Target: a transverse strain of 0.53 % for Fe3Pt (Cu3Au type), within 0.09 %. Variable: strain along [001] under uniaxial stress. Method: PBEsol in GPAW 26.7.0. Runs are possible only at the following settings: -2, -1, +1 and +2 %.

A first calculation at +2 % gives -0.75 %. The current value is too low. Since a crystal that is stretched in one direction usually shrinks across it, the next run moves to +1 %, which gives -0.40 %.

The last two runs define a straight line that meets the target at about -1.7 %. At -2 %, the nearest setting available, the result is 1.03 %. By a linear estimate through the last two points, the target lies at about -1.0 %. The next run uses -1 % and yields 0.48 %. The value is within the tolerance. The search ends.